At what pressure does SrS (rock salt) have a band gap of 2.29 eV, within 0.01 eV? PBEsol runs in Quantum ESPRESSO are used to find out. Runs are possible only at 0, 1.5, 3 and 6 GPa.

The first run, at 1.5 GPa, gives 2.23 eV. Below target. A second run at 6 GPa is needed to see the direction, and it gives 2.06 eV.

The last two results, joined by a straight line, point to about −0.1 GPa. At 0 GPa, the closest setting, the value is 2.29 eV. Here the search ends, since the result is within the tolerance.

Every run mentioned so far is collected in the following table, first to last.

```
pressure (GPa)  band gap (eV)
1.5                      2.23
6                        2.06
0                        2.29
```